**Selection of a crystal with a target maximum atomic spin moment from crystals of space group P6/mmm**

Calculations with PBE in CP2K were performed for one candidate at a time, in order to identify among 9 crystals of space group P6/mmm one whose maximum atomic spin moment is 1.51 μB, within 0.06 μB. The geometries were taken from an earlier relaxation with PBEsol. The density of states near the Fermi level of each candidate, as known from earlier calculations, is listed in the following table.

```
candidate,DOS within 0.2 eV of the Fermi level (states/eV per atom)
YRu3Pb2,1.173
AlCo,1.122
YRu3Sn2,1.114
FeGe,0.713
LaTiPb4,1.335
CrB2,0.773
LaNi5,0.904
YNi5,0.968
LuCo3Ag2,0.808
```

Earlier results for crystals of space group P6/mmm show that those with a higher density of states near the Fermi level mostly have a smaller maximum atomic spin moment. This relation was used to guide the choice of candidates. A value of 0.71 μB was obtained for the first candidate, AlCo. This result is too low, so a candidate with a lower density of states near the Fermi level was taken next: LaNi5, with a density of states near the Fermi level of 0.904 states/eV per atom. It gave 0.33 μB. Against the rule of thumb, LaNi5 led away from the target. The density of states near the Fermi level is thus not the sole factor, and further candidates were considered. A crystal with a lower density of states near the Fermi level was needed after this low value, and FeGe, at 0.713 states/eV per atom, was calculated, giving 1.52 μB. This crystal was therefore identified as the one sought, after three runs.